Selecting from crystals that contain sodium by effective electron mass

Target: an effective electron mass of 0.49 mₑ, within 0.02 mₑ, among 13 crystals that contain sodium. Candidates are computed one by one using PBEsol in SIESTA 5.4.2.

From earlier calculations, the candidates have the following minimum direct gaps:

```
candidate	minimum direct gap (eV)
NaTaN2 (R-3m)	1.9
Na3Sb (P6_3/mmc)	0.5
Na2O (antifluorite)	1.9
CsNaS (P4/nmm)	2.7
K2Na3Cl5 (I4/mmm)	4.9
Na3TlF6 (Fm-3m)	3.4
Na2CdSnS4 (I-42m)	2.1
NaMg2AlTe4 (I-42m)	2.2
NaSbTeSe (R3m)	1.2
Na2O (Pn-3m)	0.6
Na2HCl (R-3m)	4.0
Na2PdF6 (Fm-3m)	1.9
NaZr2BiO6 (Pmm2)	3.3
```

Earlier results for crystals that contain sodium show that those with a larger minimum direct gap mostly have a larger effective electron mass, which guides the choice. We start with Na2O (antifluorite), which gives 0.30 mₑ. Too low. Next is CsNaS, with the larger minimum direct gap of 2.7 eV, giving 0.27 mₑ. The result for CsNaS went against the expected trend, so factors besides the minimum direct gap matter. The search goes on. Since the value is too low, we pick Na3TlF6 with its larger minimum direct gap (3.4 eV) and obtain 0.64 mₑ. A straight line through the last two results puts the target at a minimum direct gap of about 3.1 eV. Closest among those left is NaZr2BiO6 (3.3 eV), which gives 0.50 mₑ. The target, 0.49 mₑ, is met within tolerance, so the search ends with this crystal after four runs.